# Screening of point defects in crystals that contain aluminium for a chosen value of the maximum gap near the Fermi level

Which of 8 point defects in crystals that contain aluminium reaches a maximum gap near the Fermi level of 1.28 eV within 0.03 eV? I address this with LDA calculations in CP2K, one candidate after another.

The table gives the distance to the site's neighbours of every candidate, as obtained in earlier calculations.

```
candidate,crystal structure,defect,mean distance to neighbours (Å)
AlIn3As2P2,Pmm2,"Si-doped, cell of 32 atoms",2.525
AlP,zinc blende,12.5% Br,2.929
Al2GaAs2P,I-4m2,10% Se,2.518
AlGaO3,Cm,25% Sn,2.135
Al2BAsP2,I-4m2,"Zn-doped, cell of 30 atoms",2.417
Al2Ga3As2P3,R3m,"Si-doped, cell of 30 atoms",2.359
Al3Ga2As3P2,Cm,12.5% S,2.424
AlInP2,R3m,"Hg-doped, cell of 28 atoms",2.485
```

For point defects in crystals that contain aluminium, earlier results indicate that the maximum gap near the Fermi level is mostly smaller where the distance to the site's neighbours is larger. This guides my choice.

I begin with Hg-doped AlInP2 and find a maximum gap near the Fermi level of 1.07 eV. Too low. A crystal with a smaller distance to the site's neighbours comes next, namely Zn-doped Al2BAsP2 at 2.417 Å, which gives 1.15 eV. From a linear estimate based on the last two results, I expect the target near a distance to the site's neighbours of 2.306 Å. The nearest remaining candidate is Si-doped Al2Ga3As2P3, at 2.359 Å, which yields 1.25 eV. I therefore take this crystal as the one I was looking for, since its result meets the target within the tolerance. In total I made three runs.